**Minimum direct gap of crystals of space group I-4: screening for a target value**

Which of 10 crystals of space group I-4 has a minimum direct gap of 3.582 eV, within 0.100 eV? The minimum direct gap is calculated with mBJ in VASP, one candidate at a time. Geometries: relaxed earlier with r2SCAN. For every candidate the mean atomic mass is known beforehand. It is given below.

| candidate | mean atomic mass (u) |
|---|---|
| NaCdAgSiS4 | 49.9 |
| BeAu2SnS4 | 81.2 |
| ZnCu2GeS4 | 49.2 |
| BeAg2SnS4 | 59.0 |
| Na2BeSnS4 | 37.7 |
| SnSiO4 | 35.1 |
| Cd2GeSnAs4 | 89.5 |
| SrCaGaSbO6 | 41.5 |
| GaIn4As5 | 90.4 |
| YAlGa2N4 | 38.9 |

Previous results show that, for crystals of space group I-4, the mean atomic masses and minimum direct gaps mostly move in opposite directions: a higher mean atomic mass goes with a smaller minimum direct gap. The choice was made accordingly.

The search begins with ZnCu2GeS4, which gives 1.281 eV.

Too low. Next is SnSiO4, whose mean atomic mass is lower (35.1 u). Result: 5.789 eV.

By the linear estimate, the mean atomic mass should be about 42.0 u. Nearest among the remaining crystals: SrCaGaSbO6, 41.5 u, giving 3.546 eV.

With this result the search ends, since this crystal is the one being looked for.